I searched for the strain along [111] under uniaxial stress at which the electronic permittivity of Cs2TeI6 (Fm-3m) comes to 6.01, with a tolerance of 0.01, running PBEsol in VASP. My runs are limited to -1, 0, +1 and +2 %, with nothing in between.

First I tried +2 %. That gives 5.81. A run at one limit of the range gave a value that is too low. The search can only move inward from there. Next comes 0 %, with a result of 5.94.

Fitting a straight line to the last two points puts the target near -1.1 %, so I ran the closest available setting, -1 %, and got 6.00. Since this is within the tolerance, I ended the search here.

The table below lists all of these runs in the order I ran them.

```
strain (%)  electronic relative permittivity
2                                       5.81
0                                       5.94
-1                                      6.00
```